At which share of B replaced by Al does BAs (zinc blende) have a mean nearest-neighbour distance of 2.0601 Å, within 0.0200 Å? This is determined with PBEsol calculations in GPAW 26.7.0. Permitted settings for the runs are 0, 25, 50, 75 and 100 %. Intermediate values are not available.

Starting at 75 % gives 2.2616 Å. The value is above target. To find the direction, the next run is at 100 %: 2.4616 Å. From a straight line through the last two points, the target lies near 50 %. At 50 %, the nearest setting, the result is 2.2150 Å. A straight-line estimate gives about 19 %. The nearest setting, 25 %, yields 2.1560 Å. The step moved toward the target but fell short, so 0 % is next: 2.0674 Å. That meets the target within the tolerance. The search stops here after five runs.

For reference, the runs described above are tabulated below in chronological order.

| share replaced (%) | mean nearest-neighbour distance (Å) |
|---|---|
| 75 | 2.2616 |
| 100 | 2.4616 |
| 50 | 2.2150 |
| 25 | 2.1560 |
| 0 | 2.0674 |